Which of the 10 crystals of 5 elements reaches a minimum direct gap of 3.1 eV, within 0.1 eV? We answer this by calculating candidates one at a time with PBE in CP2K 2026.2. Before these calculations, the structures had already been relaxed with LDA. The candidates and their known mean atomic mass are listed in the table.

```
candidate               mean atomic mass (u)
ZrHf2Si2SnO12 (C2)                      45.3
ZrHfSiGeO8 (I-4m2)                      41.5
Na2SnBiAsS6 (P3)                        58.3
HfTiSiGeO8 (I-4m2)                      37.9
Cs2TiIBrCl4 (I4mm)                      73.6
BaSrZrSnO6 (Pmmm)                       53.1
SrCaTi4Pb2O12 (I4/mmm)                  46.3
LaScAlInO6 (R3)                         42.2
LaScAlBiO6 (R3)                         51.6
SrCaTiSnO6 (Pmm2)                       39.0
```

Among crystals of 5 elements, a higher mean atomic mass has mostly gone together with a smaller minimum direct gap in earlier results. That trend helps decide which candidate to try next. We started with LaScAlBiO6, which gives 2.9 eV. That is too low, so the next candidate should have a lower mean atomic mass. We chose SrCaTi4Pb2O12, whose mean atomic mass is 46.3 u, and it gives 2.0 eV. Here the rule of thumb fails. SrCaTi4Pb2O12 moves away from the target, so more than the mean atomic mass matters. Since the value is too low, we picked HfTiSiGeO8, which has a lower mean atomic mass of 37.9 u. The result is 3.2 eV. The result lies close enough to 3.1 eV, which makes this crystal the one we wanted. The search ended after three runs.